## Finding a crystal of chosen effective electron mass among crystals of space group I4mm

One candidate at a time, the effective electron mass of 11 crystals of space group I4mm is calculated with r2SCAN in VASP until one comes to 0.669 mₑ within 0.020 mₑ.

For each candidate, the band gap from earlier calculations is as follows.

| candidate | band gap (eV) |
|---|---|
| Ca3HfGeO7 | 3.6 |
| Rb2SnI4BrCl | 0.8 |
| Sr3HfTiO7 | 2.3 |
| Cs2SiI5Br | 0.6 |
| Ca3HfTiO7 | 2.2 |
| TiWO5 | 1.1 |
| Cs2SnI4BrCl | 0.8 |
| CaLaAlO4 | 3.5 |
| Cs2SiCl5F | 4.3 |
| LaYMgO4 | 3.2 |
| Ba3HfTiO7 | 2.3 |

Earlier results suggest that, within crystals of space group I4mm, the effective electron mass is mostly larger where the band gap is larger. This informs the next choice.

The search starts with Cs2SiI5Br, which gives 0.353 mₑ.

Below target. Next is LaYMgO4, whose band gap is larger, at 3.2 eV. It returns 0.545 mₑ.

Too low, so the search moves to a larger band gap and takes Cs2SiCl5F, with 4.3 eV. The result is 0.682 mₑ.

That matches the target of 0.669 mₑ within the tolerance, so this is the crystal looked for, found after three runs.